# Finding the thickness of a film with (11-20) faces that gives Al2SbP (R3m) the wanted minimum direct gap

This section looks for the thickness of a film with (11-20) faces that brings the minimum direct gap of Al2SbP (R3m) to 3.316 eV within 0.060 eV. Each run is a PBE0@PBE calculation in GPAW 26.7.0. The geometries come from an earlier relaxation with PBE. The available settings are 4.1, 8.3, 12.4 and 16.6 Å. Nothing in between can be computed.

Starting at 12.4 Å, we obtain 2.321 eV.

Too low so far. To see which way the value moves, we try 4.1 Å and get 3.286 eV. That is close enough to 3.316 eV, and the search ends after two runs.